We want the uniaxial stress of Si2Ge3Sn (P3m1) to equal −1.407 GPa, within 0.100 GPa. The setting we vary is the strain along [0001] under uniaxial stress. Each run is an LDA calculation in the unnamed plane-wave code. Keep in mind that only a few settings are available. They are -1, -0.5, +0.5 and +1 %.

First we try +1 %. We obtain 1.430 GPa.
The current value is too high. Here the physics helps, since more stretching needs more tensile stress. The next setting is therefore −0.5 %. It gives −0.722 GPa.
The last two runs define a straight line. That line hits the target near −0.98 %. We run at −1 %, the nearest setting, and obtain −1.445 GPa.
We have hit the target within the tolerance. The search is over.